The aim was a lattice parameter c of 7.393 Å for HfPdSi (Pnma), to within 0.008 Å, by adjusting the pressure. The calculations used PET-MAD-S 1.6+D3(BJ) in UPET. Runs are possible at 0, 5, 10 and 15 GPa and at no other settings.

At 0 GPa, the calculation gives 7.508 Å. Because pressure usually shortens the lattice parameters, and the current value is too high, the appropriate next step is 5 GPa. The run there gives 7.446 Å. A straight line through the last two runs reaches the target at about 9.3 GPa. The nearest available setting is 10 GPa, which gave 7.392 Å. The result is within the tolerance, which ends the search after three runs.